Task: find, among 9 crystals that contain caesium, a crystal whose effective electron mass is 0.750 mₑ (tolerance 0.020 mₑ). Method: PBE, program: unnamed code, one candidate per run. From earlier calculations, the minimum direct gap of every candidate is known. The values are:

```json
[
  {"candidate": "CsNbWO6", "structure": "Imma", "minimum direct gap (eV)": 2.99},
  {"candidate": "Cs2Pb2I3Cl3", "structure": "P-4m2", "minimum direct gap (eV)": 1.89},
  {"candidate": "Cs2YAgF6", "structure": "Fm-3m", "minimum direct gap (eV)": 3.59},
  {"candidate": "CsScMo2O8", "structure": "P-3m1", "minimum direct gap (eV)": 3.62},
  {"candidate": "CsCuAuI3", "structure": "Ama2", "minimum direct gap (eV)": 1.06},
  {"candidate": "CsKPtBr3Cl3", "structure": "R3m", "minimum direct gap (eV)": 1.67},
  {"candidate": "CsCuAuBr3", "structure": "Ama2", "minimum direct gap (eV)": 1.05},
  {"candidate": "Cs2Sn2I3Cl3", "structure": "P-4m2", "minimum direct gap (eV)": 0.77},
  {"candidate": "CsCu2Cl3", "structure": "Cmcm", "minimum direct gap (eV)": 1.90}
]
```

Within crystals that contain caesium, earlier results show that candidates with a larger minimum direct gap mostly have a larger effective electron mass. The next candidate is chosen accordingly.

The first candidate is CsCu2Cl3. Its effective electron mass comes out at 0.445 mₑ. The value is below the target. The next candidate, CsNbWO6, has a larger minimum direct gap of 2.99 eV and yields 0.746 mₑ. The result is within the tolerance, so this is the crystal that was looked for.